To find which of 8 films with (100) faces has an ionisation energy of 4.995 eV within 0.090 eV, calculations with PBE in CP2K were carried out candidate by candidate. Relaxation of the crystal structures had been carried out with PBEsol before these calculations.

For each candidate, the band gap is known from previous calculations and is shown in the table below.

| candidate | crystal structure | film | band gap (eV) |
|---|---|---|---|
| In3As2N(100) | Imm2 | 8.1 Å | 0.8 |
| TaAlO4(100) | C2/m | 5.8 Å | 4.4 |
| AlInO3(100) | C2/m | 12.6 Å | 2.6 |
| LiInO2(100) | I4_1/amd | 10.8 Å | 1.9 |
| ScGaO3(100) | C2/m | 18.8 Å | 3.6 |
| AlBN2(100) | Pmn2_1 | 12.7 Å | 2.9 |
| SiSn(100) | Pmma | 4.2 Å, H-capped | 0.3 |
| Sc2GeTe2Se2(100) | Imm2 | 14.0 Å | 0.3 |

For films with (100) faces, earlier results indicate that the ionisation energy is mostly higher where the band gap is larger. This was taken into account when the candidates were chosen.

The first candidate is AlBN2(100), whose ionisation energy was calculated as 5.086 eV.

As the value exceeded the target, AlInO3(100), whose band gap is smaller at 2.6 eV, was calculated next and gave 6.699 eV.

Against the rule of thumb, AlInO3(100) led away from the target. The band gap is thus not the sole factor, and further candidates were considered. A crystal with a smaller band gap was needed after this high value, and SiSn(100), at 0.3 eV, was calculated, giving 3.992 eV.

Drawing a straight line through the last two results gives a band gap of about 1.2 eV. Calculation of In3As2N(100), the nearest remaining candidate at 0.8 eV, yielded 5.029 eV.

Since the result corresponds to the target of 4.995 eV, this crystal was taken as the one sought.